Matching a wanted minimum direct gap within a set of crystals of space group Cm

Here we search 12 crystals of space group Cm for a minimum direct gap of 0.66 eV, allowing 0.03 eV. The calculations use PBE+D3(BJ) in GPAW and treat one candidate at a time.

The following table gives the mean nearest-neighbour distance for each candidate, as obtained in earlier calculations.

| candidate | mean nearest-neighbour distance (Å) |
|---|---|
| Al3SbAsP | 2.4310 |
| Ga4In2Se3S3 | 2.4320 |
| Ga6SeS5 | 2.3689 |
| AlIn2As2P | 2.4582 |
| AlGa2InS6 | 2.3267 |
| Hf2Se3S | 2.6031 |
| Ta2PdBr3N3 | 2.1481 |
| Mo2TeSe3 | 2.5564 |
| WMoO4 | 2.0293 |
| Al8Se5S3 | 2.3769 |
| GaIn3Se3S | 2.5448 |
| Ga5InSe6 | 2.4860 |

Among crystals of space group Cm, a larger mean nearest-neighbour distance has mostly gone together with a smaller minimum direct gap in earlier results. This helps us decide which candidate to try next.

The calculation for AlGa2InS6 comes first and gives 1.19 eV.

We are above the target, and a crystal with a larger mean nearest-neighbour distance comes next: Hf2Se3S, at 2.6031 Å. Its result is 0.42 eV.

The last two results give a linear estimate. The target should lie at a mean nearest-neighbour distance of about 2.5169 Å. Among those left, GaIn3Se3S is closest at 2.5448 Å. It yields 0.51 eV.

A linear estimate gives a mean nearest-neighbour distance of about 2.4476 Å. Among the remaining candidates, AlIn2As2P comes closest at 2.4582 Å. It gives 0.68 eV.

Since this falls within the tolerance, this crystal is the answer, found after four runs.